### Screening crystals that contain lead for maximum atomic spin moment

The task is to find a crystal with a maximum atomic spin moment of 0.64 μB, within 0.10 μB, among 8 crystals that contain lead. The maximum atomic spin moment of each candidate is computed separately with PBEsol in the unnamed code. The table lists the density of states at the Fermi level of every candidate, taken from earlier calculations.

```
candidate,DOS at the Fermi level (states/eV per atom)
VPb2SbO6 (P4/mmm),0.3
La2MnCoPb2 (P-4m2),1.0
Gd2MnCoPb2 (P-4m2),0.8
Y2MnCoPb2 (P-4m2),0.7
RuPbO3 (cubic perovskite),0.6
Sr2Mn2ZnPb3 (I4mm),0.8
VPb2BiO6 (P4/mmm),0.2
VPb2AsO6 (P4/mmm),0.2
```

Earlier results for crystals that contain lead show that those with a higher density of states at the Fermi level mostly have a larger maximum atomic spin moment. This guides the choice of the next candidate.

A first calculation, for La2MnCoPb2, yields a maximum atomic spin moment of 3.47 μB. The result exceeds the target. We therefore choose Y2MnCoPb2, whose density of states at the Fermi level is lower (0.7 states/eV per atom), and obtain 3.35 μB. This result is too high. A crystal with a lower density of states at the Fermi level is tried next. That is VPb2SbO6, with a density of states at the Fermi level of 0.3 states/eV per atom. It gives 1.19 μB. The value exceeds the target, so the choice moves to a lower density of states at the Fermi level. VPb2BiO6 (0.2 states/eV per atom) gives 0.70 μB. The result meets the target of 0.64 μB, so this is the crystal that was looked for.